The question addressed here is at which strain along [0001] under uniaxial stress the transverse strain of MgZnO2 (R-3m) reaches -0.39 %, within 0.05 %. It is answered by PBEsol+D3 calculations in SIESTA. The available runs are restricted to -2, -1, +1 and +2 %, and no intermediate settings can be computed.

The first run, at -1 %, gives 0.25 %. The current value is too high. It is known that a crystal that is stretched in one direction usually shrinks across it. The search therefore moves to +2 %, which yields -0.39 %. Since this is within the tolerance, the search terminates here, having required two runs.